We want the band gap of Ge3N4 (P6_3/m) at 1.947 eV, within 0.010 eV. Calculations with PBE in CP2K tell us which biaxial strain in the (0001) plane achieves this. We restrict the search to -1.5, -1, -0.5 and 0 %, since these are the only settings at which a run is possible.

We begin at 0 %, which gives 1.766 eV. Our first choice is the setting at one end of the range, and the result is too low. Only one side is left to search. We continue with -0.5 %, which gives 1.861 eV.

A linear estimate from the last two runs points to about -0.95 %. We run at -1 %, the closest setting we have, and get 1.943 eV. That meets the target: at -1 % the value is 1.943 eV.